Adjusting biaxial strain in the (010) plane to reach a chosen strain normal to the plane in TiReMo2S8 (Pmm2)

Task: find the biaxial strain in the (010) plane at which the strain normal to the plane of TiReMo2S8 (Pmm2) reached -0.046 %, within 0.010 %. Calculations were run with PBE+D3(BJ) in the unnamed plane-wave code. We could run the calculations at -1, -0.5, +0.5 and +1 %, and at no other settings.

The first run, at -1 %, gave 0.142 %.

So far the result was too high. It is known that a crystal that is stretched in a plane usually gets thinner across it. On that basis -0.5 % was chosen next. It gave 0.068 %.

A linear estimate placed the target at about +0.27 %. The run was made at +0.5 % instead, as the nearest possible setting, and gave -0.053 %.

The result lay within the tolerance, so the search stopped there.